### Mean nearest-neighbour distance among crystals that contain niobium

The search looked for a mean nearest-neighbour distance of 2.1673 Å, within 0.0300 Å, among 12 crystals that contain niobium. Each candidate was calculated in turn in MACE at the MACE-MPA-0 level. Each candidate's mean atomic mass had been known before the search and is given here.

\begin{tabular}{lr}
\hline
candidate & mean atomic mass (u) \\
\hline
TaNbP2 (Imm2) & 84.0 \\
ZrHf2NbO8 (Amm2) & 55.8 \\
TiNbSiC (P4/mmm) & 45.2 \\
NbVS4 (Cmmm) & 45.3 \\
LuNbSi2O8 (I-4m2) & 37.7 \\
TiNbO4 (Pnc2) & 34.1 \\
NbWSi3Ge (Cm) & 72.3 \\
NbC (rock salt) & 52.5 \\
SrNbO3 (Cmcm) & 45.7 \\
NbAlMo2 (Heusler) & 77.9 \\
KNaTaNbO6 (Pmmm) & 43.2 \\
Nb3VN5 (Cm) & 44.4 \\
\hline
\end{tabular}

The search was guided by a trend seen earlier for crystals that contain niobium: where the mean atomic mass was higher, the mean nearest-neighbour distance was mostly larger as well. The search began with NbVS4, which gave 2.3573 Å. The result was too high, so a crystal with a lower mean atomic mass was taken next: TiNbO4, whose mean atomic mass is 34.1 u. It gave 1.9562 Å. A linear estimate from the last two results placed the target near a mean atomic mass of 40.0 u. The closest candidate left was LuNbSi2O8, with 37.7 u, which gave 1.7288 Å. Against expectation, LuNbSi2O8 moved the result away from the target, showing that the mean atomic mass did not settle the matter. To raise the value, TiNbSiC was calculated next, its mean atomic mass being 45.2 u and thus higher. The result was 2.3447 Å. The straight line through the last two points reached the target at a mean atomic mass near 43.0 u. The next candidate was therefore KNaTaNbO6, whose mean atomic mass is 43.2 u. It gave 2.1706 Å. This crystal matched the target of 2.1673 Å, and the search was ended after five runs.